One candidate at a time, rev-vdW-DF2 calculations in CP2K give the minimum direct gap of 10 crystals with the rock-salt structure until one reaches 2.172 eV, within 0.100 eV.

Candidates and their volume per atom, from earlier calculations:

| candidate | volume per atom (Å³) |
|---|---|
| CaSe | 25.90 |
| NaBr | 26.30 |
| NaF | 12.54 |
| SnTe | 33.77 |
| KH | 22.31 |
| RbH | 26.68 |
| SrO | 17.53 |
| CaO | 14.00 |
| SrSe | 30.96 |
| CsF | 27.63 |

Earlier results for crystals with the rock-salt structure show that a larger volume per atom mostly goes with a smaller minimum direct gap. This guides the choice. The first candidate is CsF. Its minimum direct gap comes out as 5.563 eV. The last result is above the target, so the search moves to a larger volume per atom. SnTe, with 33.77 Å³, gives 0.182 eV. A straight line through the last two results puts the target at a volume per atom of about 31.50 Å³. Closest among those left is SrSe (30.96 Å³), which gives 2.674 eV. In total, three runs were made. Following the rule that guided the search, the results point to a volume per atom between 30.96 Å³ and 33.77 Å³. No untried candidate has a volume per atom there. The closest one was SrSe, at 2.674 eV. This ends the search without a match.